Among 12 crystals that contain lead, one with a density of states near the Fermi level of 0.16 states/eV per atom to within 0.01 states/eV per atom is sought. Each candidate in turn is calculated with optB88-vdW in SIESTA 5.4.2.

The mean nearest-neighbour distance of every candidate is known from previous calculations and is collected in the following table.

| candidate | structure | mean nearest-neighbour distance (Å) |
|---|---|---|
| AlCu6Pb | Pmm2 | 2.565 |
| TaPbO3 | cubic perovskite | 2.207 |
| IrPb | P6/mmm | 2.865 |
| Zn2PbO4 | Cmmm | 2.007 |
| PdPb2 | I4/mmm | 3.006 |
| ZrNbPb2O6 | Pmm2 | 2.170 |
| RhPb | P6/mmm | 2.843 |
| CaGeSnPb5O2 | Amm2 | 2.586 |
| PbBi | P4/mmm | 3.573 |
| NaPb | P4/mmm | 3.433 |
| GePb4C3 | P3m1 | 2.415 |
| Pt3Pb | Cu3Au type | 2.935 |

Previous results for crystals that contain lead show mean nearest-neighbour distance and density of states near the Fermi level rising mostly together, those with a larger mean nearest-neighbour distance having a higher density of states near the Fermi level. This guides the selection.

First, PbBi is calculated. Its density of states near the Fermi level comes out as 0.54 states/eV per atom.

This is too high, so a crystal with a smaller mean nearest-neighbour distance comes next: ZrNbPb2O6, with a mean nearest-neighbour distance of 2.170 Å. It gives 0.37 states/eV per atom.

The result is too high. The next candidate therefore has a smaller mean nearest-neighbour distance: Zn2PbO4, at 2.007 Å, which gives 0.16 states/eV per atom.

The result agrees with 0.16 states/eV per atom within the tolerance, which identifies this crystal as the one sought.